The share of As replaced by P at which AlInAs2 (Cm) attains a chosen effective electron mass

We next determine the share of As replaced by P that gives AlInAs2 (Cm) an effective electron mass of 0.15 mₑ, within 0.01 mₑ, through a series of PBEsol+D3(BJ) calculations in GPAW. The geometries used throughout were relaxed beforehand with r2SCAN, a different method from the one used for the properties. Runs are available at 0, 16.7, 50 and 83.3 % and at no other settings.

A first run at 0 % returns 0.05 mₑ. Because the first run was already at a limit of the range and came out too low, the remaining choices all fall on one side. 16.7 % was next in line and produced 0.06 mₑ.

Since the previous step had not gone far enough, we moved further in the same direction, to 50 %, which gives 0.10 mₑ. A straight line through the last two runs reaches the target at about 92 %. The nearest available setting is 83.3 %, which gives 0.15 mₑ. The result falls within the tolerance, so this setting is the one we keep.